**Finding the thickness of a film with (110) faces that gives ZnS (zinc blende) a chosen band gap**

The aim is to find the thickness of a film with (110) faces at which ZnS (zinc blende) has a band gap of 2.895 eV, to within 0.030 eV. Each trial setting is calculated with PBE using CP2K. The crystal structures used here had been relaxed beforehand with PBEsol. Runs are available at 3.8, 7.6, 11.4 and 15.1 Å and at no other settings.

We begin at 15.1 Å and obtain 2.372 eV.

With the starting setting at the edge of what is available and its result below the target, the search can only proceed in one direction. It moves to 11.4 Å, where the calculation returns 2.429 eV.

The result moved the right way but is still short of the target, so we go on to 3.8 Å, which gives 2.883 eV.

With this result inside the tolerance, we stop after three runs.